**Finding the biaxial strain in the (001) plane that gives CaPbTe2 (P4/mmm) a chosen volume per atom**

At which biaxial strain in the (001) plane does the volume per atom of CaPbTe2 (P4/mmm) reach 35.5 Å³, to within 0.1 Å³? We answer this with optB88-vdW calculations in CP2K. The set of possible settings is limited to 0, +0.8, +1.6 and +2.4 %.

We start at +0.8 % and obtain 35.0 Å³. The value so far is too low. Since stretching a crystal usually gives it more volume, the next run uses +2.4 %, which gives 36.0 Å³. A linear estimate from the last two runs puts the target near +1.60 %. We run at +1.6 %, the closest setting available, and get 35.5 Å³. This result is close enough to 35.5 Å³, so we stop here.